Which biaxial strain in the (100) plane gives the target volume per atom in Nb2CN (Pmm2)

Runs in the unnamed plane-wave code with PBE are used to find the biaxial strain in the (100) plane at which the volume per atom of Nb2CN (Pmm2) comes to 11.254 Å³, to within 0.040 Å³. The choice is restricted to -2, -1, 0, +1 and +2 %.

First run at +1 %: the result is 11.439 Å³. The value so far is too high. Since stretching a crystal usually gives it more volume, the next setting is -1 %, on the side this points to. It gives 11.059 Å³.

On a linear estimate the target lies at about 0.0 %. The nearest setting that can be used is 0 %. It gives 11.248 Å³. That is within the tolerance, so the search ends here.